Target: a minimum direct gap of 1.945 eV ± 0.020 eV for ZnS (P6_3mc), by adjusting the biaxial strain in the (0001) plane. Calculations: TPSS, Quantum ESPRESSO. Structure relaxation was done earlier, with PBE. Runs are only possible at the settings 0, +1.2, +2.4 and +3.6 %.

We start at 0 % and obtain 2.255 eV. +1.2 % is tried next and gives 2.172 eV. It was the only direction left, because the first run used an extreme setting and its value was too high.

From a linear estimate the target lies at about +4.5 %. Running at the nearest setting, +3.6 %, yields 1.939 eV. This matches the target of 1.945 eV within tolerance. The search stops after three runs.